Runs with PBEsol in Quantum ESPRESSO 7.5 were used to locate the share of Ta replaced by Cr at which the maximum atomic spin moment of Ta5NbC6 (Pmmm) equals 1.27 μB to within 0.04 μB. The set of possible settings is fixed: 40, 60, 80 and 100 %.

The first run, at 100 %, gives 1.07 μB.
The opening run was at the limit of the settings and gave too low a value. All other settings are therefore on the same side, and 80 % came next. It returned 1.24 μB.
With this result inside the tolerance, the search is complete after two runs.